At which strain along [001] under uniaxial stress does the volume per atom of Al3InN4 (Cm) reach 11.640 Å³, within 0.006 Å³? Calculations with PBE+D3(BJ) in CP2K answer this. Runs can only be done at -1, -0.5, 0, +0.5 and +1 %. Nothing in between is available.

A first run at +1 % gives a value of 11.750 Å³.

We know that stretching a crystal usually gives it more volume. With the value so far too high, the next setting to try is +0.5 %. It gives 11.722 Å³.

The linear estimate from the last two runs puts the target near −0.96 %. We run at −1 %, the closest setting, and obtain 11.636 Å³.

This lies within the tolerance, and the search ends.